This workflow searches for the biaxial strain in the (010) plane that brings the in-plane stress of CoAuAs2S2 (P2_1) to 4.78 GPa (tolerance 0.60 GPa). Each run is a PET-OMat-S calculation in UPET. Runs are possible at -3, -1.5, +1.5 and +3 % and at no other setting.

Starting at -3 % gives a value of -6.26 GPa. Because more stretching needs more tensile stress and the current value is too low, the workflow selects +1.5 % as the next setting. It returns 2.53 GPa.

Drawing a straight line through the two most recent points suggests about +2.7 %. The closest setting that can be used is +3 %, yielding 4.76 GPa. The result is close enough to 4.78 GPa, and the search stops here after three runs.

Each run discussed in this section appears in the table below, listed in the order in which it was made.

```
strain (%)	in-plane stress (GPa)
-3	-6.26
1.5	2.53
3	4.76
```